Problem: which of 11 crystals that contain aluminium has a volume per atom of 25.6 Å³ within 0.6 Å³? The volume per atom is calculated one candidate at a time with r2SCAN in VASP 6.6.1. Known mean atomic mass of the candidates:

```
candidate             mean atomic mass (u)
Ti2TaAl12Mo (P4/mmm)                  43.5
ZrAlWC (P-6m2)                        78.5
AlGaInSbAs2 (C2)                      80.5
Sc2Al2InN5 (Immm)                     32.9
Al3B5As8 (Pm)                         45.9
LiHf2AlO6 (Pmm2)                      48.7
AlGa7Sb4As4 (Pm)                      81.4
Al8In2SbAs4P5 (Cm)                    51.1
LuScAl2O6 (P2_1/c)                    37.0
Ti2Al3Cu (Cm)                         40.0
Al7Sb2P5 (R3m)                        41.9
```

Rule from earlier results, limited to crystals that contain aluminium: a higher mean atomic mass mostly goes with a larger volume per atom. This rule guides the choice.

The first candidate is LiHf2AlO6, with a volume per atom of 12.5 Å³.

The value is below the target, which calls for a higher mean atomic mass. AlGa7Sb4As4, at 81.4 u, gives 25.8 Å³.

This is the crystal sought. The search is complete after two runs.